Screening single layers for a chosen value of electron affinity

Using HSE06@PBE in GPAW, we calculate the electron affinity of 11 single layers one at a time until one reaches 3.9 eV, within 0.1 eV. Before these calculations, the structures were relaxed with PBE+D3(BJ), which is not the method used for the values themselves.

Earlier calculations provide the band gap for each of the candidates, which we collect in the table below.

| candidate | band gap (eV) |
|---|---|
| AlClO | 7.37 |
| HfS2 | 2.14 |
| ZnWO4 | 5.47 |
| CdGeCl6 | 3.88 |
| SiGeP2 | 2.39 |
| BiBr3 | 3.76 |
| LiAuI4 | 1.53 |
| Hg3B2O6 | 5.15 |
| CaHBr | 5.56 |
| Hf3Se5S | 1.38 |
| CaH2O2 | 5.34 |

To decide which candidate to try, we rely on earlier results for single layers, in which those with a larger band gap mostly have a smaller electron affinity.

1. We start with HfS2 and obtain an electron affinity of 4.8 eV.
2. That is too high, so the next candidate should have a larger band gap: BiBr3, with 3.76 eV, which gives 4.0 eV.

This crystal satisfies the target of 3.9 eV, which ends the search.